A search over the pressure for a target lattice parameter c of Al2SeS (R3m)

I ask at which pressure the lattice parameter c of Al2SeS (R3m) reaches 45.05 Å, within 0.20 Å, and answer this with MACE-MPA-0+D3(BJ) calculations in MACE. For this question I was limited to 0, 1.5, 3 and 4.5 GPa.

A first calculation at 0 GPa results in 49.26 Å. At this point my result was too high. It is known that pressure usually shortens the lattice parameters, so the next setting I chose was 3 GPa, and it yielded 46.06 Å. From a linear estimate based on the last two runs, I expect the target near 3.9 GPa. I run the closest available setting, 4.5 GPa, and obtain 45.11 Å. This matches the target of 45.05 Å within the tolerance, so I stopped the search after three runs.